At what biaxial strain in the (100) plane does the median optical transition energy of Ge (P4_32_12) reach 3.46 eV, within 0.01 eV? We answer this with r2SCAN (shifted to the revPBE0 gap) calculations in VASP. We can carry out calculations at -1.5, 0, +1.5 and +3 %, and at no other settings.

Starting at 0 %, we obtain 3.56 eV.

That is too high, and one run does not show which way to go, so we tried -1.5 % next, which gives 3.64 eV.

The last two points, joined by a straight line, meet the target at about +1.9 %. We used +1.5 %, the nearest setting, which gives 3.46 eV.

Close enough to 3.46 eV, so the search is complete.